WSe2 (single layer): choice of biaxial strain in its plane for a target electron affinity

Question: which biaxial strain in its plane brings the electron affinity of WSe2 (single layer) to 3.75 eV, within 0.03 eV? Method: PBEsol in Quantum ESPRESSO. Runs are available only at 0, +1, +2 and +4 %.

The search starts at 0 %. The result there is 3.46 eV. The first run sat at the edge of the available settings. It came out too low. Settings on only one side are left to try. The run with +1 % gives 3.60 eV. The last two points, joined by a straight line, meet the target at about +2.1 %. The closest setting on offer is +2 %. There the value is 3.77 eV. The search ends here, after three runs. The result is within the tolerance.